# Screening crystals of space group Pmm2 by effective hole mass

Suppose we need an effective hole mass of 2.3 mₑ, within 0.1 mₑ, and have 16 crystals of space group Pmm2 to choose from. Using PBE in VASP 6.6.1, we calculate the effective hole mass of one candidate after another. We start from the band gap values of the candidates, which come from earlier calculations:

```json
[
  {"candidate": "Si11Ge", "band gap (eV)": 0.579},
  {"candidate": "Y2Sc3AlIn2N8", "band gap (eV)": 0.917},
  {"candidate": "Ta3NbO10", "band gap (eV)": 1.792},
  {"candidate": "CaCdSeS", "band gap (eV)": 1.702},
  {"candidate": "Zr2SnPbO6", "band gap (eV)": 1.675},
  {"candidate": "ZrHfTiSiO8", "band gap (eV)": 2.965},
  {"candidate": "Al3InSb2P2", "band gap (eV)": 0.415},
  {"candidate": "Ba2Ti2SO5", "band gap (eV)": 1.288},
  {"candidate": "B4SbAs2P", "band gap (eV)": 0.664},
  {"candidate": "Y2Sc3Al3N8", "band gap (eV)": 0.544},
  {"candidate": "CsInSO", "band gap (eV)": 0.298},
  {"candidate": "Nb2O5", "band gap (eV)": 1.366},
  {"candidate": "Mg2CdHgTe3S", "band gap (eV)": 0.703},
  {"candidate": "ZnCd2TeSeS", "band gap (eV)": 0.445},
  {"candidate": "Ca2TiSnO6", "band gap (eV)": 2.606},
  {"candidate": "Al5GaSb5As", "band gap (eV)": 0.628}
]
```

Earlier results for crystals of space group Pmm2 show that those with a larger band gap mostly have a larger effective hole mass. We use this to guide the choice.

Starting with Y2Sc3AlIn2N8, we get an effective hole mass of 0.5 mₑ.

Since the value is too low, the next candidate has a larger band gap: Ca2TiSnO6 with 2.606 eV, giving 1.7 mₑ.

That is too low, so the next crystal should have a larger band gap: ZrHfTiSiO8, with 2.965 eV. It gives 2.2 mₑ.

That is close enough to the target of 2.3 mₑ, so this crystal is the answer.